For AlGaPN (R3m), what thickness of a film with (11-20) faces gives a surface energy of 0.42 J/m² within 0.02 J/m²? Calculations with r2SCAN, done in the unnamed plane-wave code, will tell us. The available settings are 5.1, 6.9, 8.6 and 10.3 Å. Any answer therefore has to be one of these values.

The first run, at 6.9 Å, gives 0.49 J/m².
That is higher than we want. One run alone does not show which way the setting should change, so a second run follows at 10.3 Å, giving 0.33 J/m².
The results at 6.9 Å and 10.3 Å bracket the target. A run at 8.6 Å, between the two, gives 0.42 J/m².
That is close enough to the target of 0.42 J/m², and no further runs were needed. In total the search took three runs.